Our task is to find, among 11 crystals that contain niobium, a crystal whose formation energy equals -0.4786 eV/atom within 0.0900 eV/atom. Calculations with PBE in CP2K are carried out for one candidate at a time.

We begin from the values of mean nearest-neighbour distance found in earlier calculations, which are given for each candidate in the table.

| candidate | structure | mean nearest-neighbour distance (Å) |
|---|---|---|
| Nb5SbO6 | I4/mmm | 2.10 |
| HfTa2NbGa2Co6 | P3m1 | 2.51 |
| Sr4NbAsO8 | C2/m | 2.17 |
| NbMoO4 | Pmn2_1 | 2.00 |
| Nb3V3Mn2 | R3m | 2.60 |
| K2TaNbO6 | Fm-3m | 2.17 |
| TaNbW2S7O | Cm | 2.27 |
| TaNb3As4P4 | Cm | 2.54 |
| Cs2TaNbO6 | P4/mmm | 2.24 |
| ZrNbSi | P3m1 | 2.58 |
| HfNbN2 | Pmmn | 2.24 |

Among crystals that contain niobium, a larger mean nearest-neighbour distance has mostly gone together with a higher formation energy in earlier results. We use this tendency to choose among the candidates. The search starts at HfTa2NbGa2Co6, whose calculated formation energy is -0.2732 eV/atom. As the result is too high, we proceed to Cs2TaNbO6, whose mean nearest-neighbour distance of 2.24 Å is smaller. The calculation gives -2.3201 eV/atom. As the result is too low, we proceed to TaNbW2S7O, whose mean nearest-neighbour distance of 2.27 Å is larger. The calculation gives -0.8618 eV/atom. The closest result of the search was -0.2732 eV/atom, obtained for HfTa2NbGa2Co6. It does not complete the exercise, however. The rule applied throughout, combined with the results so far, confines the wanted mean nearest-neighbour distance to the interval from 2.27 Å to 2.51 Å, and no untried candidate has a value there. After three runs, the search is ended without a crystal being found.